At which pressure does the mean nearest-neighbour distance of Mg5ZnO6 (Cmmm) come to 2.0724 Å, within 0.0010 Å? We find out with PBEsol in VASP. The runs exist for 0, 2.5, 5 and 7.5 GPa, and for no other settings.

The first run, at 0 GPa, gives 2.1018 Å.

Our current result is too high. Because pressure usually brings the atoms closer together, we choose 2.5 GPa next. That run gives 2.0912 Å.

The linear estimate from the last two runs is about 6.9 GPa. The nearest setting we can use is 7.5 GPa. The result is 2.0720 Å.

This is close enough. We end the search here.